Search for the strain along [110] under uniaxial stress that gives CeO2 (fluorite) a target mean nearest-neighbour distance

At which strain along [110] under uniaxial stress does CeO2 (fluorite) have a mean nearest-neighbour distance of 2.325 Å? A deviation of up to 0.001 Å is accepted. The search uses PBEsol calculations run in VASP. No runs can be made at settings other than 0, +0.8, +1.6 and +2.4 %.

At 0 %, the first run gives 2.337 Å. The first run used a setting at one end of the range. Its result was too high. Only settings on one side now remain. The next run uses +0.8 %. It gives 2.331 Å. The last two results define a straight line. It meets the target near +1.60 %. The next run is at +1.6 %, the nearest available setting, and gives 2.325 Å. This value is within the tolerance around the target of 2.325 Å. The search is complete after three runs.